Calculations with AM05 in VASP were used to find the share of N replaced by C that brings the lattice parameter a of NbN (NiAs type) to 3.1095 Å within 0.0070 Å. The computed settings are restricted to 0, 33.3, 66.7, 83.3 and 100 %.

A first run was made at 33.3 %. It gives 3.0104 Å. The result lies below the target. A second run at 83.3 %, needed to establish the direction, gives 3.0859 Å. A linear estimate based on the last two runs gives about 99 %. Of the available settings, 100 % is closest. It yields 3.1071 Å. The deviation from the target of 3.1095 Å is within the tolerance, and the search ends after three runs.